**Searching among films that contain antimony for a particular electron affinity**

Among 8 films that contain antimony, I looked for an electron affinity of 3.96 eV to within 0.01 eV, calculating one candidate at a time with TPSS in VASP 6.6.1. The structures themselves come from an earlier relaxation with r2SCAN. Before choosing, it helps to look at the band gap of the candidates, which earlier calculations have already supplied. The table below gathers them.

| candidate | crystal structure | film | band gap (eV) |
|---|---|---|---|
| In3SbAsP(010) | Imm2 | 8.9 Å | 0.723 |
| AlGa2SbAs2(11-20) | P3m1 | 10.3 Å | 0.670 |
| Al4GaSb5(100) | Imm2 | 8.7 Å | 0.807 |
| InSb(110) | zinc blende | 11.7 Å | 0.657 |
| AlGa2Sb3(100) | Imm2 | 8.7 Å | 0.737 |
| Al2InSb3(010) | Imm2 | 20.0 Å | 0.643 |
| CdSb(010) | Pbca | 8.3 Å | 0.726 |
| NaSbO2(001) | C2/c | 10.9 Å | 1.789 |

For films that contain antimony, earlier results show a clear tendency: a larger band gap mostly comes with a smaller electron affinity. I let this guide the choice.

The search opens with AlGa2SbAs2(11-20), whose electron affinity turns out to be 4.19 eV. The value is too high, so the next candidate has a larger band gap: AlGa2Sb3(100), at 0.737 eV, giving 3.92 eV. Falling short of the target, I turned to a crystal with a smaller band gap, In3SbAsP(010) at 0.723 eV. It gives 3.96 eV. That meets the target of 3.96 eV, so this crystal is the one.